# Biaxial strain in its plane as a means of setting the band gap of AlN (single layer)

Calculations with PBE in Quantum ESPRESSO are used to locate the biaxial strain in its plane at which the band gap of AlN (single layer) reaches 2.825 eV to within 0.010 eV. Runs are limited to -1.6, -0.8, 0, +0.8 and +1.6 %, and no intermediate settings are available.

The first run, at 0 %, gives 2.897 eV. This is too high, and a single run does not show which way to go, so a second run is made at -0.8 %. It gives 2.967 eV. A straight line through the last two runs reaches the target at about +0.82 %. The nearest available setting is +0.8 %, which gives 2.823 eV. The target value is thus reached within the tolerance, and the search ends at this point.

All runs mentioned in this section appear in the table that follows, arranged in the order of their execution.

| strain (%) | band gap (eV) |
|---|---|
| 0 | 2.897 |
| -0.8 | 2.967 |
| 0.8 | 2.823 |